Setting the surface energy of Al2CoRu (Heusler) by varying the thickness of a film with (110) faces

This part of the report searches for the thickness of a film with (110) faces that gives Al2CoRu (Heusler) a surface energy of 2.28 J/m², within 0.01 J/m², based on calculations with SevenNet-0 in SevenNet 0.13.0. Only the settings 4.2, 6.2, 8.3 and 10.4 Å were available for the runs.

At 4.2 Å, the first calculation gives 2.15 J/m². A value below the target was obtained in the first run, which used a setting at one end of the range. The search is therefore continued on the one remaining side, with 8.3 Å. The result is 2.23 J/m². The last step went in the right direction but not far enough, so the next run was made further on at 10.4 Å, which gives 2.28 J/m². This meets the target of 2.28 J/m² within the tolerance, which brought the search to an end.